Goal: a mean nearest-neighbour distance of 2.548 Å (within 0.002 Å) for Ga2SbAs (P-4m2), to be reached by adjusting the pressure. All runs used PET-OMat-S in UPET. We could run the calculations at 0, 0.5, 1 and 2 GPa, and at no other settings.

A first calculation at 1 GPa gave 2.563 Å. Result too high. Because pressure usually brings the atoms closer together, the search moved to 2 GPa, which returned 2.548 Å. That met the target within the tolerance. The search was closed after two runs.